## Screening of films with (110) faces for a target ionisation energy

Among 13 films with (110) faces, a crystal with an ionisation energy of 6.24 eV, within 0.10 eV, is sought. Candidates are calculated one after the other with PBE in GPAW. The band gap of each candidate, as known from earlier calculations, is listed in the following table.

| candidate | crystal structure | film | band gap (eV) |
|---|---|---|---|
| NbNO(110) | I4_1md | 8.4 Å | 1.7 |
| Si(110) | diamond | 9.6 Å, H-capped | 1.1 |
| GaAs(110) | – | 8 Å, As at the surface | 1.0 |
| CsNaAu2(110) | P4/mmm | 5.6 Å | 0.3 |
| Al3PN2(110) | Cmc2_1 | 10.1 Å | 2.2 |
| MgSiN2(110) | I-42d | 4.9 Å | 2.0 |
| SrTe(110) | rock salt | 11.9 Å | 1.5 |
| CsKTe3(110) | Cmc2_1 | 13.9 Å | 0.7 |
| SnTe(110) | rock salt | 13.6 Å | 0.4 |
| HfC(110) | zinc blende | 10.7 Å | 0.2 |
| GaP(110) | zinc blende | 7.8 Å | 1.4 |
| MgSe(110) | zinc blende | 8.4 Å | 2.8 |
| BSb(110) | zinc blende | 9.3 Å | 0.1 |

Earlier results for films with (110) faces show that those with a larger band gap mostly have a higher ionisation energy. This trend is used to guide the choice of candidates.

A first calculation was made for GaAs(110), giving 4.88 eV. Since the result was too low, Al3PN2(110) was chosen next for its larger band gap of 2.2 eV. A value of 5.62 eV was obtained. To bring the result up, a candidate with a larger band gap is needed. The next calculation is for MgSe(110), with a band gap of 2.8 eV, and gives 6.25 eV. This crystal is therefore taken to be the one sought, and the search is concluded after three runs.